## Adjustment of strain along [100] under uniaxial stress to reach a prescribed volume per atom for CuPdSn8 (C222)

Sought is the strain along [100] under uniaxial stress at which CuPdSn8 (C222) has a volume per atom of 24.806 Å³, within 0.020 Å³. Calculations with MACE-MPA-0 in MACE are used. Results can be obtained at -2.4, -1.2, 0, +1.2 and +2.4 % and at no intermediate or additional settings.

The first run, at −1.2 %, gives 24.570 Å³.

It is known that stretching a crystal usually gives it more volume. With the current value too low, 0 % was therefore chosen next, and 24.643 Å³ was obtained.

A straight line through the last two runs reaches the target at about +2.7 %. The nearest available setting is +2.4 %, which gives 24.806 Å³.

This is within the tolerance, and the search ends.